# Searching crystals of space group Pm-3m that contain phosphorus for a target lattice parameter a

Which of 8 crystals of space group Pm-3m that contain phosphorus has a lattice parameter a of 6.07 Å, within 0.06 Å? We calculate the lattice parameter a for one candidate at a time, using PBEsol in VASP 6.6.1.

The following table lists the mean atomic mass of the candidates, which is already known.

```
candidate  mean atomic mass (u)
Y3GaP4                    57.54
La4PTe3                  121.18
La4As3P                  101.42
Cr3GaP                    51.34
Zr4PN3                    54.74
Lu4Sb3P                  137.02
La4SbP3                   96.29
Ca3PN                     33.04
```

I used a trend from earlier results for crystals of space group Pm-3m that contain phosphorus. In these, a higher mean atomic mass mostly comes with a larger lattice parameter a.

For La4PTe3, the first candidate, we get 6.30 Å. The value is too high, so the next crystal needs a lower mean atomic mass. We try La4As3P (101.42 u) and get 6.08 Å. This is within the tolerance of the target. So this is the crystal we were looking for.